Goal: find the uniaxial strain along x at which the volume per atom of ZnGeP2 (chalcopyrite) reaches 20.05 Å³, within 0.03 Å³. We run PBE calculations in the unnamed code. We can run the calculations only at -3, -2.25, -1.5 and 0 %.

First run at 0 %: 20.50 Å³.

The value so far is too high. Since stretching a crystal usually gives it more volume, the next run moves to −1.5 %, which gives 20.20 Å³.

From the last two runs a straight line gives roughly −2.25 %. We take −2.25 % as the nearest setting. Result: 20.04 Å³.

The result falls within the tolerance, and the search ends.